For In4Ni6AgPd (Pmm2), the question is which share of Ni replaced by Co brings the formation energy to 0.1086 eV/atom within 0.0100 eV/atom. Calculations with PBE in the unnamed code were used to find out. For this part of the report, the only settings that could be modelled were 0, 16.7, 50, 83.3 and 100 %.

At 0 %, the first calculation gives -0.0172 eV/atom. The first run used the setting at one end of the available range, and the value it gave was too low. This meant that only the settings on one side of it were left to try, so the next run used 16.7 %, which gave 0.0292 eV/atom.

The last two runs, joined by a straight line, point to about 45 %. At 50 %, the closest setting to that, the value is 0.1068 eV/atom. This is close enough to 0.1086 eV/atom to meet the tolerance, and so the search ended.